This search looked among 8 crystals of space group I4/mmm for one with an elastic constant C13 of 77.1 GPa, within 4.0 GPa, calculating one candidate after another with PET-MAD-S 1.6+D3(BJ) in UPET 0.3.1.

Each candidate's volume per atom, known from previous calculations, is shown in the table below.

```
candidate    volume per atom (Å³)
Cs5Ca2As3                    38.4
Sc4AlN5                      10.6
Ca4CBr4                      24.3
YSc4N5                       11.9
Cs4RbCa2As3                  37.9
Sc4GaN5                      10.8
CsRb4Ca2As3                  35.8
Ca4CI4                       28.8
```

Earlier results for crystals of space group I4/mmm showed that those with a larger volume per atom mostly had a lower elastic constant C13. This guided the choice of candidates.

The calculation for Sc4GaN5, taken first, gave 118.3 GPa.

The value was above the target. A larger volume per atom was needed, and Ca4CI4, at 28.8 Å³, gave 29.7 GPa.

The result was too low. Next came YSc4N5, with a smaller volume per atom of 11.9 Å³, which gave 76.3 GPa.

The crystal sought had been found, after three runs.